Using PBE in the unnamed code, the formation energy of 13 crystals that contain lanthanum is calculated one at a time until one comes to −0.57 eV/atom, within 0.10 eV/atom. Earlier calculations give the mean nearest-neighbour distance for every candidate, as follows:

```
candidate      structure  mean nearest-neighbour distance (Å)
LaPd2Ge2          I4/mmm                               2.7067
LaPd2As2          P4/mmm                               2.7227
NaCa2LaTi4O12      P-42m                               2.0653
LaGdGe2Sn2         I-4m2                               2.8721
La3Mg3GaTl2          P-6                               3.0828
LaZnGaPt             R3m                               2.7271
La4Bi3Sb           Pm-3m                               3.3150
LaScTa2Se8            Cm                               2.5428
La4NiPdO8           C2/m                               2.1454
KLaTi2O6          P4/mmm                               2.1138
LaInRh             P-62m                               2.9429
KLaHf2O6            Imm2                               2.1717
La7Pd3            P6_3mc                               2.9952
```

In earlier results for crystals that contain lanthanum, the ones with a larger mean nearest-neighbour distance were mostly also the ones with a higher formation energy, and that guided the order of the search.

The first calculation, for KLaHf2O6, gave −3.21 eV/atom.

The result lies below the target. The next candidate was La3Mg3GaTl2, with a larger mean nearest-neighbour distance of 3.0828 Å, and it gave −0.42 eV/atom.

Drawing a straight line through the last two results, the target should lie near a mean nearest-neighbour distance of 3.0338 Å. The closest remaining candidate is La7Pd3 (2.9952 Å), which gave −0.51 eV/atom.

That matches the target of −0.57 eV/atom within the tolerance, so this is the crystal I was looking for. It took three runs to find it.